### The effective electron mass across crystals that contain aluminium and how to locate a target value

Which of these 11 crystals that contain aluminium has an effective electron mass of 0.15 mₑ, within 0.03 mₑ? We calculate the effective electron mass with PBE in CP2K, one candidate at a time. From earlier calculations we already know the band gap of every candidate. These values are collected in the following table.

| candidate | structure | band gap (eV) |
|---|---|---|
| YAlN2 | R3m | 1.794 |
| ZnAl2SnN4 | Pm | 0.837 |
| Al3In2SbAs4 | Cm | 0.481 |
| AlBN2 | P3m1 | 4.313 |
| AlBN2 | P-4m2 | 3.054 |
| ScAlGaInS6 | Cm | 1.239 |
| LuNb2AlO8 | Cm | 3.149 |
| AlSb | wurtzite | 0.936 |
| AlBN2 | P-6m2 | 2.725 |
| LuAl2GaO6 | Cm | 3.103 |
| AlInSi2O7 | C2/m | 2.618 |

We can use what is known about crystals that contain aluminium. In earlier results, those with a larger band gap mostly had a larger effective electron mass, and we choose the next candidate accordingly.

For AlBN2 (P-4m2), our first candidate, the calculation gives 0.42 mₑ. That is too high, so we turn to a crystal with a smaller band gap: YAlN2, with 1.794 eV. It gives 0.24 mₑ. From the last two results, a straight line suggests a band gap of roughly 1.164 eV. Among the candidates still open, ScAlGaInS6 is closest with 1.239 eV. It gives 0.85 mₑ. With ScAlGaInS6, the result moved away from the target although the band gap pointed the other way. We take this into account and go on. Since we are above the target, we move to a smaller band gap. The candidate is Al3In2SbAs4 (0.481 eV), and it gives 0.04 mₑ. The linear estimate gives a band gap of about 0.584 eV. The nearest candidate left is ZnAl2SnN4, whose band gap is 0.837 eV, and its result is 0.17 mₑ. This result agrees with 0.15 mₑ within the tolerance, and the search ends with this crystal after five runs.